At which pressure does Cu (fcc) attain a change in volume per atom of -3.567 %, within a tolerance of 0.200 %? Calculations with EAM in LAMMPS are used to answer this. Runs can be carried out at 1.5, 3, 4.5 and 6 GPa only.

An initial calculation at 1.5 GPa yields -1.058 %. With the first run placed at the limit of the range and its value above the target, the choice of direction is fixed. The workflow proceeds to 4.5 GPa, for which the result is -3.029 %. Fitting a straight line to the two most recent runs gives an estimate of about 5.3 GPa. The nearest setting that can be used is 6 GPa, where the result is -3.948 %. Since 4.5 GPa and 6 GPa are neighbours and their results fall on either side of -3.567 % without meeting the tolerance, no further setting remains to be tried. Of the two, 6 GPa comes closest, with -3.948 %. Interpolating linearly gives an estimate of about 5.4 GPa.